The maximum zone-centre phonon frequency without LO shift of crystals of space group Cmmm: a search for a target value

Calculations with PBEsol in VASP 6.6.1 are used to identify which of 12 crystals of space group Cmmm reaches a maximum zone-centre phonon frequency without LO shift of 396.76 cm⁻¹, within 20.00 cm⁻¹, by taking the candidates one at a time.

For each candidate, the mean atomic mass is known in advance, as shown in the following table.

```json
[
  {"candidate": "SrMgC4", "mean atomic mass (u)": 27},
  {"candidate": "HfSi3O8", "mean atomic mass (u)": 33},
  {"candidate": "TiSi3O8", "mean atomic mass (u)": 22},
  {"candidate": "Zr3HfN4", "mean atomic mass (u)": 64},
  {"candidate": "WSiGe", "mean atomic mass (u)": 95},
  {"candidate": "NbW2MoSi8", "mean atomic mass (u)": 65},
  {"candidate": "Ti3SiO8", "mean atomic mass (u)": 25},
  {"candidate": "TaSi", "mean atomic mass (u)": 105},
  {"candidate": "MnNiF4", "mean atomic mass (u)": 32},
  {"candidate": "TiWO4", "mean atomic mass (u)": 49},
  {"candidate": "ZrSi3O8", "mean atomic mass (u)": 25},
  {"candidate": "Mg5ZnS6", "mean atomic mass (u)": 32}
]
```

The choice of candidates is guided by what earlier results show for crystals of space group Cmmm, namely that those with a higher mean atomic mass mostly have a lower maximum zone-centre phonon frequency without LO shift.

The search begins with Ti3SiO8, which yields 820.46 cm⁻¹. Because the last value is too high, the next candidate should have a higher mean atomic mass. TiWO4, at 49 u, is chosen and yields 690.94 cm⁻¹. A straight line through the last two results puts the target at a mean atomic mass of about 104 u. Of the candidates left, TaSi comes nearest, at 105 u, and it gives 397.07 cm⁻¹. With that, the search is over, since this crystal matches the target within the tolerance after three runs.